The question here is which strain along [001] under uniaxial stress brings the minimum optical phonon frequency of Si (diamond) to 529.1 cm⁻¹ within 0.4 cm⁻¹. It is answered with Tersoff calculations in LAMMPS. At settings other than -1.6, -0.8, +0.8 and +1.6 %, no runs could be done.

At -0.8 %, the first calculation gives 537.0 cm⁻¹.

The value is too high. Since a single run does not show the direction, a second run follows at +1.6 %, giving 529.2 cm⁻¹. This is within the tolerance, so the search ended after two runs.